### Finding the strain along [11-20] under uniaxial stress that gives HfTi4CN4 (R3m) the wanted transverse strain

Here's a search for the strain along [11-20] under uniaxial stress at which HfTi4CN4 (R3m) has a transverse strain of -0.23 % (tolerance 0.05 %). All runs are PBE, done in Quantum ESPRESSO. We can only run at -2, -1, +1 and +2 %, which means the closest match among those is the best we can report.

The first setting tried is -1 %, which gives 0.23 %. As the value is too high and a crystal that is stretched in one direction usually shrinks across it, the search shifts to +2 %. That run gave -0.45 %. A straight-line fit to the last two runs points to about +1.0 %. The nearest setting is +1 %, with a result of -0.23 %. Good enough, as it's inside the tolerance, and the search ends there.